## The band gap of films that contain indium and the search for a specified value

The question addressed is which of 13 films that contain indium reaches a band gap of 1.19 eV, within 0.05 eV. The band gap is obtained candidate by candidate from PBE calculations in VASP.

Values of the mean nearest-neighbour distance from earlier calculations are listed below for all candidates.

```
candidate	crystal structure	film	mean nearest-neighbour distance (Å)
In2Cu(010)	C2/m	7.1 Å	2.613
GaIn2As3(100)	Imm2	6.4 Å	2.553
Al2GaIn2As5(11-20)	R3m	8.4 Å	2.522
InAlN2(11-20)	P3m1	8.3 Å	1.931
ScInN2(010)	Pmmn	6.9 Å	2.258
LaIn2Bi(111)	–	9 Å, In at the surface	3.309
GaInPt(110)	half-Heusler	11.1 Å	2.669
GaIn4As3P2(100)	Imm2	6.4 Å	2.573
Al4InN5(10-10)	–	14 Å, In at the surface	1.906
Sc3InN4(010)	C2/m	6.5 Å	2.094
InAg3Sn2(100)	–	7 Å, Sn at the surface	2.944
InTe(101)	I4/mcm	11.1 Å	2.905
NaInF4(11-20)	R-3m	5.8 Å	2.119
```

Among films that contain indium, a larger mean nearest-neighbour distance has in earlier results mostly gone with a smaller band gap, and the selection is guided accordingly.

The search begins with GaIn4As3P2(100), which gives 0.46 eV.

As the result falls short of the target, the next candidate should have a smaller mean nearest-neighbour distance. ScInN2(010), at 2.258 Å, is chosen and yields 1.17 eV.

This crystal therefore meets the target of 1.19 eV, and the search concludes after two runs.